Using UPET with PET-OMAD-S, we calculate the surface energy of one candidate at a time until one of the 11 films with (11-20) faces that contain tin comes within 0.03 J/m² of 0.36 J/m².

Before starting, it helps to look at what is already known. The mean nearest-neighbour distance of each candidate has been calculated before and is given below.

```
candidate,crystal structure,film,mean nearest-neighbour distance (Å)
BaSn5(11-20),P6/mmm,5.3 Å,3.105
SnGeSiC(11-20),P3m1,3.8 Å,1.996
CdSnTe2(11-20),R-3m,8.9 Å,2.853
CuAu2Sn3(11-20),R-3c,7.4 Å,2.642
Ag2PdSn(11-20),P3m1,9.2 Å,2.679
Sn2TeS(11-20),R-3m,8.5 Å,2.727
Si4Ge2SnC3(11-20),P3m1,6.9 Å,1.979
MgSnN2(11-20),P-6m2,5.6 Å,2.101
Si3GeSn2C4(11-20),P3m1,5.2 Å,1.945
Li2CdGe2Sn(11-20),R3m,4.5 Å,2.670
AuSn(11-20),NiAs type,8.7 Å,2.786
```

We can use what is known about films with (11-20) faces that contain tin. In earlier results, those with a larger mean nearest-neighbour distance mostly had a lower surface energy, and we choose the next candidate accordingly.

Our first calculation is for Li2CdGe2Sn(11-20), with a result of 0.55 J/m². Too high. We therefore choose AuSn(11-20), with a larger mean nearest-neighbour distance of 2.786 Å, and obtain 0.78 J/m². This is a reminder that mean nearest-neighbour distance is only a guide. The result for AuSn(11-20) went the wrong way, and the search goes on. To bring the result down, we pick a crystal with a larger mean nearest-neighbour distance, namely BaSn5(11-20) at 3.105 Å. The calculation gives 0.35 J/m². This crystal is the one we were looking for, since its result lies within the tolerance of the target.